## The biaxial strain in the (001) plane required for a set mean nearest-neighbour distance in GaAl3N4 (Pm-3m)

For GaAl3N4 (Pm-3m), the mean nearest-neighbour distance depends on the biaxial strain in the (001) plane. Using LAK in VASP, we search for the biaxial strain in the (001) plane that gives 2.024 Å, within 0.002 Å. Consider only 0, +0.75, +1.5 and +2.25 %, since runs at any other setting are not possible here.

At 0 %, the calculation yields 2.049 Å.

The first value is too high, and it was obtained at an end of the range. Only one direction is left. Setting +1.5 % gives 2.024 Å. This meets the target of 2.024 Å within the tolerance. The search ends after two runs.